We looked among 12 crystals that contain molybdenum for one whose minimum direct gap came to 1.33 eV, within 0.02 eV, calculating one candidate after another with LDA in GPAW. The structures used here had first been relaxed with r2SCAN+rVV10.

The known mean atomic mass of the candidates is shown in the following table.

| candidate | structure | mean atomic mass (u) |
|---|---|---|
| WMo3Te8 | Pmm2 | 124 |
| W2Mo2Te5Se3 | P3m1 | 120 |
| Mo4Te4Se3S | Cm | 97 |
| W2Mo2Se7S | P3m1 | 95 |
| MoTe2 | P-6m2 | 117 |
| WMo3O8 | Pmm2 | 50 |
| WMo3Se8 | Pmm2 | 92 |
| WMoO6 | Pmn2_1 | 47 |
| Mo4Te7Se | Pm | 113 |
| MoTe2 | P6_3/mmc | 117 |
| Mo4Te7Se | Cm | 113 |
| WMoTe4 | P-6m2 | 132 |

Earlier results for crystals that contain molybdenum showed that those with a higher mean atomic mass mostly had a smaller minimum direct gap, and this guided the choice.

The calculation for Mo4Te7Se (Pm), the first candidate, gave 0.84 eV. The result fell short, so a crystal with a lower mean atomic mass came next. WMo3Se8, at 92 u, gave 1.15 eV. With the result too low, the next pick was WMo3O8, whose mean atomic mass was lower at 50 u. It gave 1.33 eV. With that result, the search had found its crystal after three runs.